Task: find the share of Ti replaced by V at which the density of states near the Fermi level of TiB2 (P6/mmm) reaches 0.38 states/eV per atom, within 0.01 states/eV per atom. Calculations use PBEsol in Quantum ESPRESSO. Runs are possible at 0, 33.3, 66.7 and 100 % only.

The first run is at 0 %. It gives 0.14 states/eV per atom. Too low on the first run, which used an end setting. The remaining settings all lie on one side. Next: 33.3 %. Result: 0.27 states/eV per atom. By a straight line through the last two results, the target lies at about 61 %. Closest setting: 66.7 %. It gives 0.34 states/eV per atom. The last two points, joined by a straight line, hit the target near 86 %. Next run: 100 %. Result: 0.38 states/eV per atom. That meets the target of 0.38 states/eV per atom within the tolerance. No further runs are needed.